Goal: the pressure at which W2Mo3 (R-3m) has a lattice parameter a of 2.943 Å, within 0.004 Å. Calculations with PBEsol in VASP 6.6.1. Runs are possible only at 0, 2.5, 5 and 10 GPa.

At 0 GPa the result is 2.971 Å. Pressure usually shortens the lattice parameters. With the value too high, this points to 5 GPa, which gives 2.951 Å. Right direction, not far enough. Next 10 GPa: 2.932 Å. No setting meets the target. The target of 2.943 Å lies between the results for 5 GPa and 10 GPa, but neither is within tolerance. Closest is 5 GPa, with 2.951 Å. A straight line between the two results reaches the target at about 7.1 GPa.